We want to find the strain along [001] under uniaxial stress at which Li2Te (antifluorite) has a birefringence of -0.0268, to within 0.0010. The calculations use PBEsol in Quantum ESPRESSO. Calculations can be done at -4.5, -3, -1.5 and 0 % and at no other settings.

A first run at 0 % comes out at 0.0000. We started at the edge of the range and landed too high. From here the search can only go one way, so we try −1.5 %. This gives -0.0088. A straight line through the last two runs reaches the target at about −4.6 %. The nearest available setting is −4.5 %, and it gives -0.0265. This is within the tolerance, and no further runs are needed.

Here are all of these runs together, in the order in which we did them.

```json
[
  {"strain (%)": 0, "birefringence, extraordinary less ordinary index": 0.0000},
  {"strain (%)": -1.5, "birefringence, extraordinary less ordinary index": -0.0088},
  {"strain (%)": -4.5, "birefringence, extraordinary less ordinary index": -0.0265}
]
```